This entry records a search among 16 crystals of space group Pm for one with a density of 2.3 g/cm³, to within 0.2 g/cm³. Candidates are calculated one after another using PBE in VASP. The mean atomic mass of each candidate, known beforehand, is given in the table below.

\begin{tabular}{lr}
\hline
candidate & mean atomic mass (u) \\
\hline
P & 31.0 \\
MgW & 104.1 \\
Ca2Sn2N & 66.3 \\
Ca8H & 35.7 \\
Si & 28.1 \\
AlGa3P4 & 45.0 \\
Ga4AsP3 & 55.8 \\
CoOsP3 & 68.4 \\
AlTl2O4 & 71.4 \\
BeSn2S3 & 57.1 \\
Mg3SnO4 & 32.0 \\
Ga4Sb3P & 84.4 \\
Al3InSb4 & 85.4 \\
TiNi3Si4 & 42.0 \\
Sc3AlP & 38.6 \\
HfMoTe6 & 130.0 \\
\hline
\end{tabular}

In earlier work on crystals of space group Pm, crystals with a higher mean atomic mass have mostly shown a higher density. The next candidate is chosen with this in mind.

The first calculation, for Ga4Sb3P, yielded 5.1 g/cm³. The result exceeds the target. The next candidate is therefore AlGa3P4, whose mean atomic mass is lower at 45.0 u. Its result was 3.6 g/cm³. As the value is too high, the search moved to a lower mean atomic mass, choosing Si (28.1 u). The calculation gave 2.3 g/cm³. Si gives 2.3 g/cm³, which satisfies the target of 2.3 g/cm³. This concludes the search, which required three runs.